The mean nearest-neighbour distance of Ga3In2As5 (C2) is to be brought to 1.978 Å, within 0.020 Å, by adjusting the share of As replaced by N. Each run is a PBEsol calculation in Quantum ESPRESSO. The settings open to calculation are restricted to 0, 40, 60, 80 and 100 %.

The first calculation, at 60 %, yields 2.102 Å. This is too high, and a single run cannot show which way to move, so a second run is made at 0 %. It gives 2.492 Å.

The straight line through the two most recent results meets the target at about 79 %. The nearest possible setting is 80 %, and it gives 2.049 Å. Drawing a straight line through the two latest results gives roughly 93 %. The run is made at 100 %, the nearest available, and returns 1.990 Å. This falls within the tolerance of the target, so the search ends.